Which of 12 crystals that contain silicon has an effective hole mass of 1.200 mₑ, within 0.070 mₑ? To find out, the effective hole mass is calculated with r2SCAN in the unnamed plane-wave code for one candidate at a time. The table that follows lists the band gap of each candidate, taken from earlier calculations.

| candidate | band gap (eV) |
|---|---|
| MgSiN2 (Pna2_1) | 4.8 |
| TiSiO4 (C2) | 4.1 |
| BeCu2SiSeS3 (Cm) | 1.6 |
| Mg2SiSnN4 (I-4) | 2.6 |
| ZrSi5N8 (R-3m) | 2.2 |
| Zn4SiGeSn2O12 (R3) | 2.5 |
| Cd2SiGeP4 (I-4) | 1.6 |
| Li2HgSiSe4 (I-42m) | 1.6 |
| CaSiAs2 (I-42d) | 1.2 |
| Si2GeSnO8 (Imm2) | 3.6 |
| CrSi2 (P6_422) | 0.6 |
| LaNbSiGeO8 (I-4m2) | 2.8 |

For crystals that contain silicon, earlier results link a larger band gap to a larger effective hole mass in most cases. The choice of the next candidate follows this rule.

Calculated first, Zn4SiGeSn2O12 has an effective hole mass of 2.411 mₑ. Above the target as it is, this result calls for a crystal with a smaller band gap. The choice falls on CrSi2, with 0.6 eV, which gives 1.145 mₑ. With this result inside the tolerance, the search among the crystals stops here.